## Finding the share of Si replaced by Sn at which Si5GeN8 (Pm) reaches a target volume per atom

At what share of Si replaced by Sn is the volume per atom of Si5GeN8 (Pm) equal to 15.582 Å³, within 0.200 Å³? We answer with PBEsol runs in the unnamed code. The available settings are limited to 0, 20, 60, 80 and 100 %.

At 20 %, the first run gives 11.614 Å³.

This is too low, and one run cannot show which way to go, so a second run is made at 60 %. It gives 13.684 Å³.

The last two runs, joined by a straight line, meet the target at about 97 %. At 100 %, the nearest setting, the result is 15.629 Å³.

This lies within the tolerance, so the search ends after three runs.